Target: a mean nearest-neighbour distance of 3.146 Å ± 0.005 Å for Ca3Hg2 (P4/mbm). Parameter varied: thickness of a film with (100) faces. Method: PET-OMAD-S, UPET. Only the settings 4.2, 8.4, 12.6 and 16.7 Å are available for the calculations.

Run 1, at 4.2 Å, gives 3.023 Å. Since the result at the extreme setting was already too low, the search continues on the one remaining side with 8.4 Å, which gives 3.087 Å.

Right direction, insufficient step. Next run at 12.6 Å: 3.134 Å. The change was in the right sense but too small. A run further along, at 16.7 Å, yields 3.146 Å. The value is within the tolerance, which ends the search after four runs.

The following table lists the runs in full, in the order in which they were done.

| thickness (Å) | mean nearest-neighbour distance (Å) |
|---|---|
| 4.2 | 3.023 |
| 8.4 | 3.087 |
| 12.6 | 3.134 |
| 16.7 | 3.146 |